## The biaxial strain in the (0001) plane at which Si5Sn (P3m1) reaches a target maximum zone-centre phonon frequency without LO shift

We search for the biaxial strain in the (0001) plane that sets the maximum zone-centre phonon frequency without LO shift of Si5Sn (P3m1) to 482.7 cm⁻¹ within 0.4 cm⁻¹. Each run uses PBEsol in VASP. Calculations are available only at -2.4, -1.2, 0, +1.2 and +2.4 %.

The first run, at 0 %, gives 481.9 cm⁻¹. This value is too low. One run does not show the direction, so we try +2.4 %. It gives 476.1 cm⁻¹. The previous step increased the distance to the target. We therefore try -2.4 % on the other side. The result is 487.1 cm⁻¹. The results at -2.4 % and 0 % bracket the target. The next run uses -1.2 %, between the two. This yields 482.9 cm⁻¹. The target, 482.7 cm⁻¹, is thus met within the tolerance. In total the search took four runs.

All runs are listed below in the order in which they were made.

```
strain (%)  max. phonon at Γ, no LO shift (cm⁻¹)
0                                          481.9
2.4                                        476.1
-2.4                                       487.1
-1.2                                       482.9
```